### Finding the right strain along [11-20] under uniaxial stress for a chosen minimum direct gap in Pb5Te4Se (R-3m)

We look for the strain along [11-20] under uniaxial stress that gives Pb5Te4Se (R-3m) a minimum direct gap of 0.909 eV, within 0.009 eV. Each run is an LAK calculation in VASP. A separate method, PBEsol, was used earlier to relax the crystal structures. Runs were possible at a fixed set of settings only. These were -4.5, -3, -1.5 and 0 %.

The search begins at 0 %, with a result of 1.096 eV. A value that is too high at an end of the range leaves just one direction to go. So the search moves to −1.5 %. This run gives 1.074 eV. The value moved toward the target but stopped short. The next run, at −3 %, gives 1.005 eV. Fitting a straight line to the last two runs gives about −5.1 %. So the next run is at −4.5 %. It gives 0.908 eV. That meets the target of 0.909 eV, so the search is over.